Control of the volume per atom of AlInTeSe (P3m1) by the biaxial strain in the (0001) plane

We ask at which biaxial strain in the (0001) plane the volume per atom of AlInTeSe (P3m1) reaches 28.746 Å³ within 0.050 Å³, and answer this with LDA calculations in CP2K. We compute this quantity only at -0.8, 0, +0.8 and +1.6 %.

The first run, at +0.8 %, gives 29.391 Å³. The value so far is too high. Since stretching a crystal usually gives it more volume, the next run uses 0 %, which gives 29.082 Å³. Drawing a straight line through the two latest results places the target at about -0.87 %. At the nearest setting, -0.8 %, we find 28.762 Å³. This run satisfies the tolerance and completes the search.